It is to be determined at which pressure the band gap of SrTiO3 (cubic perovskite) is 3.475 eV, with a tolerance of 0.010 eV. HSE06 calculations in Quantum ESPRESSO 7.5 are used for this. Before the values were calculated, the structures were relaxed with PBEsol. The choice of setting is confined to 0, 5, 10 and 20 GPa, as runs cannot be performed anywhere else.

A first run was made at 0 GPa, giving 3.358 eV.

Since the first run, at an extreme setting, gave a value that was too low, the settings on one side only are left. The next run is made with 10 GPa, giving 3.476 eV.

The result lies within the tolerance of the target, and no further runs are made. In total, two runs were required.

From interpolation between the runs, exactly 3.475 eV is estimated to occur at about 9.92 GPa.